### Crystals that contain tin screened for a target mean nearest-neighbour distance

Out of 9 crystals that contain tin, one with a mean nearest-neighbour distance of 1.8252 Å is wanted, within 0.0300 Å. The mean nearest-neighbour distance of each candidate is calculated separately, with PBEsol in the unnamed plane-wave code. The following table gives the mean atomic mass of every candidate. These values are known beforehand.

| candidate | mean atomic mass (u) |
|---|---|
| Co2AuSn (P4/mmm) | 108.39 |
| Ti2GeSnO8 (Pmmm) | 34.59 |
| Si5Sn7 (C2) | 80.95 |
| RhSn (NiAs type) | 110.81 |
| Ga3Sn (Cm) | 81.97 |
| ZrSi2SnO8 (P3m1) | 32.84 |
| CuSn2 (CdI2 type) | 100.32 |
| TaSn2BiO6 (P4/mmm) | 72.33 |
| LaCeCu2Sn2 (P-3m1) | 107.26 |

The selection is guided by a trend seen in earlier results for crystals that contain tin: a higher mean atomic mass mostly comes with a larger mean nearest-neighbour distance.

We start with Co2AuSn, which gives 2.6617 Å. This is too high, so the next candidate has a lower mean atomic mass: ZrSi2SnO8, whose mean atomic mass is 32.84 u. It gives 1.7360 Å. From the last two results, a straight line reaches the target at a mean atomic mass of roughly 40.12 u. The remaining candidate closest to this is Ti2GeSnO8, at 34.59 u, and it gives 1.9456 Å. Summary of the search: no match was found. The mean atomic mass of the wanted crystal is expected to lie between 32.84 u and 34.59 u, based on the values obtained so far and the selection rule. The untried candidates all fall outside this range. The closest computed value is 1.7360 Å, for ZrSi2SnO8.